We looked for a formation energy of −1.0609 eV/atom, within 0.0700 eV/atom, among 12 crystals that contain sodium. One candidate at a time was calculated with PBEsol in VASP.

For each candidate, the mean nearest-neighbour distance has been calculated previously. The values are collected below.

| candidate | structure | mean nearest-neighbour distance (Å) |
|---|---|---|
| K5Na3O4 | P-43m | 2.622 |
| Na3Sb | P6_3/mmc | 3.104 |
| NaLiMg2F6 | Amm2 | 2.010 |
| NaAuCl2 | Amm2 | 2.646 |
| NaSr6LiIr2O12 | R32 | 2.151 |
| NaNO3 | R-3c | 1.488 |
| NaMoO3 | R-3c | 2.058 |
| NaLiGeTeO6 | R3 | 1.959 |
| NaPtGe3 | I4mm | 2.626 |
| Na4I3Br | Pm-3m | 3.146 |
| Na6Te5O | P31m | 2.673 |
| NaLiMo2O4 | C2/m | 2.090 |

In earlier results for crystals that contain sodium, crystals whose mean nearest-neighbour distance is larger mostly have a higher formation energy. We rely on this trend when selecting candidates.

We started with NaAuCl2, which gave −0.7855 eV/atom.

The value was too high. The next candidate, K5Na3O4, has a smaller mean nearest-neighbour distance of 2.622 Å, and it gave −1.0800 eV/atom.

It is therefore the crystal that was looked for. The search required two runs.